## Volume per atom of crystals that contain silicon: locating a target value

Task: find, among 10 crystals that contain silicon, a crystal whose volume per atom is 8.233 Å³ (tolerance 0.200 Å³). Method: PET-MAD-S 1.6, program: UPET, one candidate per run. Known in advance for every candidate: the mean atomic mass.

```
candidate          mean atomic mass (u)
Zr3Nb5Si8 (Pm)                     60.2
ZrTiTa2Si2 (Amm2)                  92.9
ZrWSi4 (F222)                      64.6
YScSi2O7 (C2)                      27.5
NbSiC2 (Pm)                        36.3
HfTiSi4 (F222)                     56.4
Ti4Pd3PtSi8 (Pm)                   58.2
PdPtSi2 (Pmn2_1)                   89.4
SiGe3O8 (R-3)                      31.2
ZrVSi (P4/nmm)                     56.8
```

Within crystals that contain silicon, earlier results show that candidates with a higher mean atomic mass mostly have a larger volume per atom. The next candidate is chosen accordingly. The first candidate is Zr3Nb5Si8. Its volume per atom comes out at 16.053 Å³. The last result is too high, so the next candidate has a lower mean atomic mass: SiGe3O8, with 31.2 u. It gives 8.287 Å³. This crystal meets the target 8.233 Å³ within the tolerance, so it is the one sought. The search ends after two runs.